Here's the question. We have 15 crystals that contain silicon. Which one has a Fermi velocity of 6.40 ×10⁵ m/s, within 0.40 ×10⁵ m/s? We calculate the Fermi velocity with PBEsol in SIESTA 5.4.2, one candidate at a time. The geometries here were relaxed with r2SCAN first. These calculations used them as they were.

First, the mean atomic mass. We already have it for all of them:

```
candidate	structure	mean atomic mass (u)
PtSi	NiAs type	111.6
Ta2SiGe	Cmmm	115.7
NbWSi2	R-3m	83.2
TiCrSiC	R3m	35.0
NiSi2	fluorite	38.3
Ti2SiGe	Cmmm	49.1
NbVSi2	R-3m	50.0
HfMoSiC	R3m	78.6
Au3Si	Fm-3m	154.7
NbMoSi2	R-3m	61.3
TiMoSiC	R3m	46.0
Fe2PtSi	F-43m	83.7
SiGe	NiAs type	50.4
ZrMoSiC	R3m	56.8
Mo2SiGe	Cmmm	73.2
```

We look at earlier results for crystals that contain silicon. Those with a higher mean atomic mass mostly show a higher Fermi velocity. So we choose with that in mind.

Start with SiGe. It comes out at 11.68 ×10⁵ m/s. The value is too high, so we move to a lower mean atomic mass. We take TiCrSiC (35.0 u) and get 2.32 ×10⁵ m/s. From the last two points, a straight line gives a mean atomic mass of roughly 41.7 u. NiSi2 is closest among the rest, at 38.3 u. We get 6.66 ×10⁵ m/s. That is close enough to 6.40 ×10⁵ m/s. We are done after three runs.